At which biaxial strain in the (001) plane does the strain normal to the plane of Al2NiRu (P4/mmm) reach -2.008 %, within 0.200 %? Calculations with PET-OMat-S in UPET 0.3.1 answer this. Runs can only be done at -3, -1.5, +1.5 and +3 %. Nothing in between is available.

Starting at -3 %, the calculation returns 2.825 %. The value so far is too high. Since a crystal that is stretched in a plane usually gets thinner across it, the next run moves to +1.5 %, which gives -1.043 %. A straight line through the last two runs reaches the target at about +2.6 %. The nearest available setting is +3 %, which gives -1.894 %. The target of -2.008 % is met within the tolerance, and the search finishes after three runs.

All runs from this section appear below in the order of calculation.

| strain (%) | normal strain (%) |
|---|---|
| -3 | 2.825 |
| 1.5 | -1.043 |
| 3 | -1.894 |